# Finding the share of Sc replaced by Al at which ScRu (CsCl type) reaches a given density

The task is to determine the share of Sc replaced by Al that brings the density of ScRu (CsCl type) to 7.657 g/cm³, allowing a deviation of 0.040 g/cm³. Each run is a PET-MAD-S 1.6 calculation in UPET 0.3.1. Consider only 0, 33.3, 66.7 and 100 %, since runs at any other setting are not possible here.

The first run, at 66.7 %, gives 7.763 g/cm³. The result exceeds the target. With only one run the direction is unknown, so we calculate at 0 % as well and obtain 7.433 g/cm³. The line through the two most recent results meets the target at roughly 45 %. Rounded to an available setting, this is 33.3 %, giving 7.577 g/cm³. The search ends without a setting that meets the target 7.657 g/cm³. The results for the neighbouring settings 33.3 % and 66.7 % bracket it, yet both lie outside the tolerance. Setting 33.3 % comes closest, with 7.577 g/cm³. By linear interpolation, the target would be reached at about 48 %.